**Which of the crystals that contain tungsten has the wanted minimum direct gap?**

Here it is shown how one of 10 crystals that contain tungsten can be found with a minimum direct gap within 0.030 eV of 0.979 eV. Each calculation is made with HSEsol in VASP and covers a single candidate. The crystal structures used here had been relaxed beforehand with a different method, rev-vdW-DF2.

Each candidate has a known mean atomic mass, and these values are listed in the following table.

| candidate | structure | mean atomic mass (u) |
|---|---|---|
| NbReW2Te8 | Pmm2 | 139.0 |
| W4Te7Se | P3m1 | 142.3 |
| WMo3Te6Se2 | P3m1 | 116.3 |
| W2Te2SeS | P3m1 | 122.3 |
| NbReW2S8 | Pmm2 | 75.3 |
| NbReW2Se8 | Pmm2 | 106.5 |
| WMo3Te5Se3 | P3m1 | 112.2 |
| WTe2 | P6_3/mmc | 146.3 |
| WMoSe4 | P-6m2 | 99.3 |
| WMoTe3S | P3m1 | 115.8 |

Earlier results for crystals that contain tungsten show that those with a higher mean atomic mass mostly have a smaller minimum direct gap. This is used to guide the choice of the next candidate.

1. The calculation is first made for NbReW2Se8, giving 1.449 eV.
2. The result lies above the target. For this reason NbReW2Te8 is taken next, as its mean atomic mass is higher (139.0 u). A value of 1.000 eV is obtained.

With this crystal the target is reached, so no further candidates need to be calculated.